The aim is to find the pressure that gives GaAs (zinc blende) an elastic constant C11 of 106 GPa, to within 2 GPa. We run calculations with PET-OMAD-S in UPET to find it. Only the following settings are possible for the runs: 0, 2, 4 and 8 GPa.

The first result, at 0 GPa, is 97 GPa. The search started at one end of the range, and the result was too low. That leaves only the settings on one side. I chose 2 GPa for the next run. The result was 106 GPa. This result is within the tolerance. The search took two runs in total.